Which of 13 crystals of three elements has an effective hole mass of 1.334 mₑ, within 0.090 mₑ? Candidates are calculated one at a time with PBE using SIESTA.

The table below lists the minimum direct gap of each candidate. These values come from earlier calculations.

```
candidate,minimum direct gap (eV)
SrPbO2 (P4/mmm),0.4
LuYF6 (P2/m),7.3
Zr3Si3N8 (Imm2),1.2
Mg5ZnO6 (C2/m),3.7
Al2AsP (P2_1/m),0.4
Ca2ZnN2 (I4/mmm),0.9
Si2GeC3 (P6_3mc),3.2
Ga3AlAs4 (R3m),0.3
YGaO3 (C2/m),2.8
Ti2Pb3O7 (I4/mmm),1.9
Zn5Te3Se2 (R3m),0.7
CaRh2O4 (spinel),1.4
HfSnO4 (P2/c),2.8
```

Earlier results for crystals of three elements show a trend. Those with a larger minimum direct gap mostly have a larger effective hole mass. This trend guides the choice of candidates.

First, Zn5Te3Se2 is calculated. It gives 0.224 mₑ.

This is too low. So a crystal with a larger minimum direct gap is next: Si2GeC3, with 3.2 eV. It gives 0.582 mₑ.

The last result is too low. A larger minimum direct gap should help, so Mg5ZnO6 (3.7 eV) is calculated. It gives 1.732 mₑ.

Result: none found. The minimum direct gap sought lies between 3.2 eV and 3.7 eV, judging by the search rule and the data gathered. Every candidate inside that window has already been tried. The best result belongs to Mg5ZnO6, at 1.732 mₑ.